At which biaxial strain in the (001) plane does the mean nearest-neighbour distance of SrTi2PbO6 (P4/mmm) reach 2.1282 Å, within 0.0007 Å? MACE-MPA-0 calculations in MACE answer this. No setting other than -1, -0.5, 0, +0.5 and +1 % can be run.

A first calculation at 0 % yields 2.1370 Å. The current result is too high. Because stretching a crystal usually moves its atoms apart, the step goes to −1 %. It gives 2.1281 Å. That meets the target 2.1282 Å within the tolerance. Search complete after two runs.